**Searching among films that contain aluminium for a crystal with a set electron affinity**

I search 12 films that contain aluminium for an electron affinity of 4.169 eV, within 0.080 eV, calculating each candidate in turn with LDA in VASP 6.6.1. For the structures, I used the result of a relaxation with PBEsol done before these runs.

The band gap of each candidate is known from earlier calculations and is listed below.

| candidate | crystal structure | film | band gap (eV) |
|---|---|---|---|
| AlIn2AsP2(11-20) | P3m1 | 4.1 Å | 1.75 |
| AlAgSeS(010) | Cc | 12.2 Å | 1.64 |
| Al6As5P(010) | Cm | 12.0 Å | 0.95 |
| Al3AsP2(11-20) | P3m1 | 9.8 Å | 0.82 |
| Al3As2P(100) | I-4m2 | 6.0 Å | 0.25 |
| AlBN2(11-20) | P3m1 | 7.1 Å | 2.45 |
| TaAlTeO3(001) | – | 10 Å, Te at the surface | 0.18 |
| ScAlN2(11-20) | P3m1 | 8.3 Å | 2.14 |
| AlIn2P3(100) | I-4m2 | 4.1 Å | 1.69 |
| Al3InN4(010) | Cm | 8.0 Å | 1.59 |
| Al2O3(001) | C2/m | 10.9 Å | 2.74 |
| AlNO4(100) | P2_1 | 3.9 Å | 5.04 |

For films that contain aluminium, earlier results link a larger band gap to a lower value of electron affinity in most cases. I pick candidates with this in mind.

The first candidate is ScAlN2(11-20), with an electron affinity of 2.464 eV. Below the target. A crystal with a smaller band gap comes next, TaAlTeO3(001) with 0.18 eV, giving 4.575 eV. Drawing a straight line through the last two points, I expect the target near a band gap of 0.56 eV. I take Al3AsP2(11-20), at 0.82 eV the nearest one left, and get 4.905 eV. The rule of thumb fails for Al3AsP2(11-20): its result is further from the target. So the band gap does not settle it, and I keep searching. Since the result is too high, the search moves to a larger band gap. The candidate AlIn2AsP2(11-20), whose band gap is 1.75 eV, gives 3.930 eV. A straight line through the last two results puts the target at a band gap of about 1.52 eV. Of the candidates left, Al3InN4(010) comes nearest, with 1.59 eV, and it gives 4.152 eV. That matches the target of 4.169 eV within the tolerance, and I stop after five runs.